At which biaxial strain in the (001) plane does the maximum zone-centre phonon frequency without LO shift of HfO2 (P4_2/nmc) come to 626.11 cm⁻¹, within 4.00 cm⁻¹? Calculations with PBE in VASP are used to answer this. The available settings are limited to -2, -1, 0, +1 and +2 %.

The initial run is at -2 %. It gives 701.30 cm⁻¹. The first run used the setting at one end of the range. Its value was too high. Only settings on one side are left, so -1 % is next. It gives 680.16 cm⁻¹.

The last two runs define a straight line that meets the target at about +1.6 %. Running at the nearest available setting, +2 %, gives 624.76 cm⁻¹. This run is within the tolerance. No further settings are tried.